What pressure gives MgO (R-3m) the band gap we are after

Calculations with PBEsol, run in the unnamed code, are used to find the pressure that brings the band gap of MgO (R-3m) to 4.18 eV, allowing 0.02 eV either way. The choice is limited, as the calculations can be carried out only at -2, -1, 0, 0.3, 0.7, 1.5, 3, 5 and 7.5 GPa.

The first run, at -2 GPa, gives 3.90 eV. The search began at an extreme setting, and the result came out too low. That leaves settings on one side only. Trying 0.3 GPa next gives 4.03 eV. A straight line through the last two runs reaches the target at about 2.95 GPa. The nearest available setting is 3 GPa, which gives 4.17 eV. That lies within the tolerance, and no further runs are needed.